Using MACE with MACE-MPA-0, I looked for the pressure at which the lattice parameter a of BaCa2Ti3O9 (Cmmm) came to 5.5681 Å, allowing a deviation of 0.0030 Å. Runs were possible at 0, 1.5, 3, 4.5 and 6 GPa and at no other settings.

I started at 0 GPa, which gave 5.5821 Å. Since pressure usually shortens the lattice parameters and the current value was too high, the next run went to 1.5 GPa. That run gave 5.5673 Å.

With that run inside the tolerance, the search was complete after two runs. Between the runs, an interpolation put the exact value of 5.5681 Å at around 1.42 GPa.